Which of these 13 crystals that contain molybdenum has a formation energy of −0.6110 eV/atom, to within 0.0200 eV/atom? We find out by calculating candidates one after another with PBE+D3(BJ) in the unnamed plane-wave code. For each candidate, the volume per atom from earlier calculations is listed below.

```
candidate	volume per atom (Å³)
Ta2Mo2TeSe7 (P3m1)	21.1
W3MoS8 (P-6m2)	17.4
WMo3S8 (P-6m2)	17.3
MoSeS (R3m)	18.3
TaMo2SnSe4S4 (P3m1)	20.0
VWMo2TeO7 (Cm)	13.2
NbMoSe4 (Pmma)	20.3
Re3MoTe3Se2S3 (Cm)	20.3
TiMoTe2Se2 (P3m1)	22.7
Nb3MoSeS7 (P3m1)	18.7
W4MoSn3S16 (P-6m2)	19.2
W2MoS6 (Cm)	17.3
ReMoS4 (Pm)	17.0
```

Earlier work on crystals that contain molybdenum gives a useful rule of thumb: larger volume per atom, mostly higher formation energy. That is what steers the next pick.

1. Starting with ReMoS4, we get a formation energy of −0.7215 eV/atom.
2. Since the value is too low, we try W3MoS8, which has a larger volume per atom of 17.4 Å³. Result: −0.9745 eV/atom.
3. Against the rule of thumb, W3MoS8 ends up further from the target. Volume per atom is only part of the picture, so the search goes on. We fell short, so the next pick has a larger volume per atom. That is TaMo2SnSe4S4, with 20.0 Å³, giving −0.6440 eV/atom.
4. That is too low, so we move to a crystal with a larger volume per atom: NbMoSe4, at 20.3 Å³. It gives −0.7570 eV/atom.
5. NbMoSe4 moved us further from the target, contrary to the rule of thumb. So volume per atom alone does not decide it, and we continue. Since the value is too low, we try Ta2Mo2TeSe7, which has a larger volume per atom of 21.1 Å³. Result: −0.6790 eV/atom.
6. A straight line through the last two results puts the target at a volume per atom of about 21.8 Å³. Of the crystals left, TiMoTe2Se2 comes nearest, at 22.7 Å³, and it gives −0.6131 eV/atom.

This is the crystal we were looking for, so the search stops after six runs.